### Screening crystals that contain aluminium for a target estimated Vickers hardness

To find an estimated Vickers hardness of 4.3 GPa, within 0.2 GPa, among 12 crystals that contain aluminium, we calculate the estimated Vickers hardness of single candidates in turn, with PBEsol in VASP.

We start from values of formation energy that were already calculated for every candidate:

| candidate | formation energy (eV/atom) |
|---|---|
| Al8Sb4As3P (C2) | -0.27 |
| Al3Sb2As (I-4m2) | -0.19 |
| Ga3AlN4 (Cm) | -0.85 |
| Al3GaAs3P (R3m) | -0.43 |
| AlGaBAs3 (P3m1) | -0.06 |
| Al4Sb2AsP (P3m1) | -0.24 |
| AlIn3Sb2As2 (C2) | -0.16 |
| AlGa2In2Sb5 (R3m) | -0.08 |
| AlIn2Sb2As (I-4m2) | -0.11 |
| Al5Sb3AsP (Cm) | -0.23 |
| AlIn3As4 (P3m1) | -0.23 |
| Al3InSb3As (R3m) | -0.14 |

We let earlier results for crystals that contain aluminium guide the choice. In those, a higher formation energy mostly came with a lower estimated Vickers hardness.

First we calculate Al8Sb4As3P and find 5.2 GPa. Since we are above the target, we choose a crystal with a higher formation energy. Al5Sb3AsP, at -0.23 eV/atom, gives 5.0 GPa. Too high, then, and so the next candidate should have a higher formation energy. We take Al3Sb2As (-0.19 eV/atom) and find 4.7 GPa. The value lies above the target. Moving to a higher formation energy, we calculate Al3InSb3As, whose formation energy is -0.14 eV/atom, and get 4.2 GPa. The search is finished, since this crystal comes close enough to 4.3 GPa. It took four runs.